### Share of S replaced by Br required for a given lattice parameter a of BeS (zinc blende)

Calculations with r2SCAN in the unnamed plane-wave code are used to find the share of S replaced by Br that brings the lattice parameter a of BeS (zinc blende) to 4.871 Å within 0.003 Å. Calculations are available only at the following settings: 0, 3.7, 6.25 and 12.5 %.

The first run, at 6.25 %, gives 4.893 Å.

With the value too high and only one run available, the correct direction is unknown. A run at 0 % gives 4.869 Å. This meets the tolerance, and the search is complete after two runs.